Among 13 crystals with the antifluorite structure, the search looks for a density of 3.17 g/cm³, within 0.30 g/cm³. Each candidate is calculated in turn with LDA in SIESTA. Each candidate's mean atomic mass is known beforehand, as listed below.

| candidate | mean atomic mass (u) |
|---|---|
| In2Sn | 116.1 |
| Zn2Si | 52.9 |
| In2Au | 142.2 |
| Cu2O | 47.7 |
| Al2Pd | 53.5 |
| In2Pd | 112.0 |
| Al2Co | 37.6 |
| Pt2Si | 139.4 |
| Rh2P | 78.9 |
| Na2Te | 57.9 |
| Pd2Si | 80.3 |
| Al2Au | 83.6 |
| Mg2Cu | 37.4 |

Earlier results show a pattern for crystals with the antifluorite structure. Those with a higher mean atomic mass mostly also have a higher density, which guides the next pick.

Cu2O is run first and yields 7.58 g/cm³. That is too high, so a crystal with a lower mean atomic mass is next: Mg2Cu, at 37.4 u. It gives 3.22 g/cm³. This is the crystal the search was for, and no further candidate is checked.